The task is to find a biaxial strain in the (10-10) plane for Mg6SeS5 (P3m1). At that biaxial strain in the (10-10) plane, the strain normal to the plane should be -0.971 %, within 0.200 %. Calculations with PBEsol in VASP answer this. The settings at which a calculation may be performed are restricted to -2, -1, +1 and +2 %.

At -2 %, the first run yields 2.179 %.

So far the result was too high. It is known that a crystal that is stretched in a plane usually gets thinner across it. That pointed to -1 % as the next setting. The run gave 1.090 %.

A linear estimate from the last two runs points to about +0.9 %. The run at +1 % is the nearest possible. Its value is -1.070 %.

The value is close enough to the target. No further runs are needed.